**Finding the biaxial strain in the (0001) plane that gives K2NaCl3 (P-3m1) a set band gap**

Goal: a band gap of 5.206 eV ± 0.004 eV for K2NaCl3 (P-3m1), by varying the biaxial strain in the (0001) plane. Calculations: PBE, FLEUR. The crystal structures were relaxed beforehand with PBEsol. The available settings are -1.5, -0.75, 0, +0.75 and +1.5 %, and no others.

A first run at 0 % yields 5.160 eV. Too low, so a probe at −0.75 % follows and gives 5.207 eV.

This is within the tolerance of the target, so the search ends. Between the runs, an interpolation puts exactly 5.206 eV at about −0.734 %.